A crystal with a Fermi velocity of 11.7 ×10⁵ m/s, within 0.3 ×10⁵ m/s, was searched for among 14 crystals of three elements. To this end, the Fermi velocity was computed with GPAW, using r2SCAN+D3(BJ), for one candidate at a time. The crystal structures had been relaxed beforehand with PBEsol. The candidates are listed below together with their known mean atomic mass.

```
candidate     structure  mean atomic mass (u)
AlSbP2            P-4m2                 52.67
AlCuSn             I4mm                 69.75
Li2CuBi         Heusler                 71.60
AlGaAu     half-Heusler                 97.89
Li2AgSn           F-43m                 60.12
Li2AuSn           F-43m                 82.39
Zn2HgSn           F-43m                112.52
CuAgN             P-6m2                 61.81
Li2AuGe           F-43m                 70.87
LiMgSn     half-Heusler                 49.98
CdSnAs2            R-3m                 95.24
LiInSe           P4/mmm                 66.91
GaCuSn             I4mm                 83.99
Li2GaAu           F-43m                 70.14
```

Among crystals of three elements, a higher mean atomic mass has been found in earlier results to go mostly with a higher Fermi velocity, and the selection was guided accordingly.

1. For CuAgN, the first candidate, the Fermi velocity was calculated as 5.5 ×10⁵ m/s.
2. This result is too low, so a crystal with a higher mean atomic mass was chosen next: Zn2HgSn, whose mean atomic mass is 112.52 u. It gave 11.8 ×10⁵ m/s.

This crystal matches the target of 11.7 ×10⁵ m/s within the tolerance and was accordingly taken as the result of the search.